## A search over the share of In replaced by B for a given gap between filled and empty levels of InAs (zinc blende)

For InAs (zinc blende), the question was which share of In replaced by B would bring the gap between filled and empty levels to 0.18 eV, within 0.02 eV. Runs with HSE06 in VASP were made to settle it. The available settings were 0, 3.7, 6.25 and 12.5 %, and no calculations were made between or beyond them.

A first run was made at 0 %. It gave 0.52 eV.

With the first run at the end of the available range and its result too high, every remaining candidate lay on one side. We took 6.25 % next and obtained 0.44 eV.

The direction was right, though the step was too small. A run at 12.5 %, further along, gave 0.19 eV.

This fell within the tolerance, so the search was complete after three runs.

The table below lists every run described above, in the order in which it was carried out.

| share replaced (%) | gap between filled and empty levels (eV) |
|---|---|
| 0 | 0.52 |
| 6.25 | 0.44 |
| 12.5 | 0.19 |